Selecting from crystals that contain manganese by formation energy

Among 15 crystals that contain manganese, we seek one with a formation energy of −1.6521 eV/atom (within 0.0900 eV/atom). Candidates are calculated singly, with PBEsol in VASP, until one meets this. The table below gives the mean atomic mass of each candidate, which is known in advance.

| candidate | mean atomic mass (u) |
|---|---|
| HfTiMn2O6 (R3) | 43 |
| Mn2Ni3Cu3 (P4mm) | 60 |
| MnWO4 (P2/c) | 50 |
| LiMn2O3 (C2/c) | 27 |
| BaMnPb2 (I4/mmm) | 152 |
| Mg2MnS3 (I-4m2) | 33 |
| VMnAsP (P3m1) | 53 |
| MnCoNi6 (Amm2) | 58 |
| MnCo2Ni4Pd (P-4m2) | 64 |
| Li4Mn4As3P (Amm2) | 42 |
| VMnAg5 (Cm) | 92 |
| Mn2Au (Fmmm) | 102 |
| CaMnSbBr (Pmm2) | 74 |
| MnNi9PtRu (P4mm) | 73 |
| MnCoSb6 (C2/m) | 106 |

Among crystals that contain manganese, a higher mean atomic mass has mostly gone together with a higher formation energy in earlier results, and this is used to choose among the candidates. Starting with MnCoNi6, we obtain a formation energy of −0.0081 eV/atom. Since the value exceeds the target, the next candidate should have a lower mean atomic mass. This is LiMn2O3, at 27 u, which yields −1.6770 eV/atom. Since this agrees with −1.6521 eV/atom, the crystal sought has been found, after two runs.